The shear strain between [0001] and [11-20] that gives CoPtO2 (R-3m) a chosen electron mean free path at 300 K

The task is to find a shear strain between [0001] and [11-20] for CoPtO2 (R-3m). At that shear strain between [0001] and [11-20], the electron mean free path at 300 K should be 55.3 nm, within 0.1 nm. Calculations with PBEsol in the unnamed code answer this. The settings at which a calculation may be performed are restricted to 0, +0.75, +1.5 and +2.25 %.

At 0 %, the first run yields 56.1 nm. The first run used a setting at one end of the range. Its result was too high. Only settings on one side remain. The next run uses +0.75 %. It gives 56.0 nm. The last change helped but fell short. Continue in the same direction to +2.25 %. There the value is 54.2 nm. A straight line through the last two runs reaches the target at about +1.33 %. The nearest available setting is +1.5 %. It gives 55.3 nm. The value is close enough to the target. No further runs are needed.